## Finding the share of Co replaced by Ir that gives Co3PdSi8 (Cmmm) a target formation energy

The task is to find the share of Co replaced by Ir that puts the formation energy of Co3PdSi8 (Cmmm) at -0.433 eV/atom, with a tolerance of 0.001 eV/atom. We calculate with MACE-MPA-0, using MACE. The available settings are 0, 33.3, 66.7 and 100 %. There are no runs at any other setting.

The first calculation, at 66.7 %, yields -0.418 eV/atom. Too high, and one run alone gives no direction. At 100 % the result is -0.433 eV/atom. That is within the tolerance, so the search stops here.